Selecting a crystal by band gap from among crystals that contain selenium

This workflow searches 9 crystals that contain selenium for a band gap of 0.73 eV, accepting results within 0.09 eV. Each candidate is calculated in turn with r2SCAN in GPAW. Structural relaxation was carried out separately, using PBEsol, before the properties were calculated. The mean atomic mass of each candidate is already known and is listed below.

```json
[
  {"candidate": "HfSe2", "structure": "fluorite", "mean atomic mass (u)": 112},
  {"candidate": "Mg2Cd4Te5Se", "structure": "Cm", "mean atomic mass (u)": 101},
  {"candidate": "Hg2SnTeSe2", "structure": "Imm2", "mean atomic mass (u)": 134},
  {"candidate": "Zn4SeS3", "structure": "P3m1", "mean atomic mass (u)": 55},
  {"candidate": "Mg2SeS", "structure": "R-3m", "mean atomic mass (u)": 40},
  {"candidate": "ZnCd2HgSe3S", "structure": "Pm", "mean atomic mass (u)": 95},
  {"candidate": "MnSe", "structure": "rock salt", "mean atomic mass (u)": 67},
  {"candidate": "MnCdSe2", "structure": "P3m1", "mean atomic mass (u)": 81},
  {"candidate": "ZnHgSeS", "structure": "P3m1", "mean atomic mass (u)": 94}
]
```

Among crystals that contain selenium, a higher mean atomic mass has mostly gone with a smaller band gap in earlier results. The search uses this to decide which candidate to try.

The search starts with Mg2SeS. Its band gap comes out at 2.68 eV. Too high. The next choice is ZnCd2HgSe3S, whose mean atomic mass of 95 u is higher, and it yields 0.76 eV. As this falls within the tolerance, the search ends with this crystal after two runs.